# Which of the crystals of space group C2 that contain nitrogen comes closest to the target band gap

Using PBEsol in CP2K 2026.2, we searched among 9 crystals of space group C2 that contain nitrogen for one whose band gap is 1.844 eV, allowing a deviation of 0.040 eV, and calculated the candidates one by one. Structural relaxation had already been carried out with r2SCAN before these values were calculated. The table below gives the mean atomic mass of each candidate, which was known before the search began.

```
candidate    mean atomic mass (u)
Si3Sn3N8                     39.5
Ti2TaNbV2N6                  46.3
Si3Ge3N8                     29.6
ZrSi3Ge2N8                   30.9
Si3Ge2SnN8                   32.9
Hf3Si3N8                     52.3
Y2ScIn3N6                    54.3
Zr3Si3N8                     33.6
CaMgHN                       19.8
```

Earlier results for crystals of space group C2 that contain nitrogen show that those with a higher mean atomic mass mostly have a smaller band gap, and this was used to guide the choice of candidates.

1. The first candidate was Si3Ge3N8, whose band gap came out as 2.945 eV.
2. Since the value lay above the target, the next candidate was Si3Sn3N8, which has a higher mean atomic mass of 39.5 u, and its calculation returned 1.319 eV.
3. From a linear estimate based on the last two results we expected the target near a mean atomic mass of 36.3 u, so we took Zr3Si3N8, the closest remaining candidate at 33.6 u, and obtained 1.504 eV.
4. Since the value lay below the target, the next candidate was ZrSi3Ge2N8, which has a lower mean atomic mass of 30.9 u, and its calculation returned 1.851 eV.

The search therefore stopped with this crystal as the one being looked for.